For HfO2 (P4_2/nmc) I looked for the pressure that gives a volume per atom of 10.43 Å³, accepting a deviation of up to 0.02 Å³. The calculations were done with PBEsol in Quantum ESPRESSO. I can run the calculation at 0, 2.5, 5, 7.5 and 10 GPa and at no other setting.

My first setting was 2.5 GPa, which gives 10.77 Å³.

The value so far is too high. Since pressure lowers the volume per atom, I moved to 5 GPa, which gave 10.64 Å³.

A straight line through the last two runs reaches the target at about 9.0 GPa. The nearest available setting is 10 GPa, which gives 10.42 Å³.

This value is acceptable, and I stopped the search.